# Searching crystals that contain selenium for a target shear modulus

This search goes through 9 crystals that contain selenium looking for a shear modulus of 99.6 GPa, within 0.7 GPa. We run PET-OMat-S+D3(BJ) in UPET 0.3.1 on one candidate at a time. Here is the volume per atom of every candidate, as found in earlier calculations.

```
candidate                volume per atom (Å³)
Cd3HgTe2SeS (Cm)                        30.72
Sr3Se2S (P-6m2)                         29.12
MgZn4Se4S (R3m)                         22.61
BiSb3Se6 (R3m)                          26.90
FeSe2 (Pnnm)                            16.05
W3MoTeSe4S3 (Pm)                        19.56
Zn2BeSeS2 (P3m1)                        18.62
Zn4BeCdHg2Te4Se4 (Fmm2)                 26.72
Hf2Se3S (P-3m1)                         23.60
```

Previous calculations on crystals that contain selenium show a pattern: where the volume per atom is larger, the shear modulus is mostly lower. This steers our choice.

Our first calculation, for Cd3HgTe2SeS, gives 13.2 GPa. The result is below the target, so the next pick has a smaller volume per atom. That is Zn2BeSeS2, with 18.62 Å³, and it gives 36.5 GPa. Since we fell short, the next candidate is FeSe2, whose volume per atom is smaller at 16.05 Å³. It comes out at 99.9 GPa. This crystal meets the target of 99.6 GPa, which completes the search.